Among 10 crystals that contain aluminium, the aim is to find one whose Young's modulus equals 307.7 GPa to within 10.0 GPa. Candidates are calculated one after another with PET-OMat-S in UPET.

The formation energy of the candidates, as obtained in earlier calculations, is summarised in the following table.

```
candidate            formation energy (eV/atom)
ScAlP2 (P3m1)                            -0.740
Sc2Al2InN5 (R3m)                         -1.132
Al2GaTlBAs5 (R3m)                        -0.056
ScAl2GaInN5 (Cm)                         -0.952
Al3GaB2N6 (P31m)                         -1.029
Al2NiPt (Pmn2_1)                         -0.760
AlIn4As2P3 (R3m)                         -0.267
Al2GaCd3As3Se3 (Cm)                      -0.504
AlGaAsN (Pm)                             -0.421
AlCo2Pt (I4/mmm)                         -0.363
```

For crystals that contain aluminium, earlier results indicate that the formation energy and the Young's modulus mostly move in opposite directions: a higher formation energy tends to accompany a smaller value of Young's modulus. The choice of candidates follows this. The first candidate is Al2NiPt, with a Young's modulus of 132.4 GPa. To raise the value, the next candidate is Sc2Al2InN5, with a lower formation energy of -1.132 eV/atom. Its result is 304.1 GPa. This crystal matches the target 307.7 GPa, so the search stops here after two runs.